The task is to find, among 13 crystals that contain sulfur, a crystal whose density is 3.66 g/cm³, allowing a deviation of 0.20 g/cm³. We calculate the candidates one after another with PBEsol in VASP 6.6.1. For every candidate the mean atomic mass is already known, as listed in the following table.

```
candidate         mean atomic mass (u)
K2Hg3Pb2S8 (C2)                     90
YPbS2 (P4/mmm)                      90
Al2SeS (Pmn2_1)                     41
Li8SO3 (P-42m)                      11
Ca4S3O (Pm-3m)                      34
KVCu3S4 (P-43m)                     45
Ti2AlTlS6 (Pmm2)                    52
Zn2SeS (Pmmn)                       60
Pb8Se5S3 (P2/m)                    134
Si2GeSnS8 (P2)                      42
AlIn3S4 (I-42m)                     62
CsHSO4 (P2_1/c)                     33
BiSbS3 (C2/m)                       85
```

Among crystals that contain sulfur, a higher mean atomic mass has mostly gone together with a higher density in earlier results. This helps us decide which candidate to try next.

The first candidate is AlIn3S4, with a calculated density of 4.47 g/cm³. The result exceeds the target. Following the rule of thumb, we move to a lower mean atomic mass and calculate KVCu3S4, whose mean atomic mass is 45 u. The result is 3.66 g/cm³. Its value matches the target of 3.66 g/cm³ within the tolerance, so this crystal is the one we sought.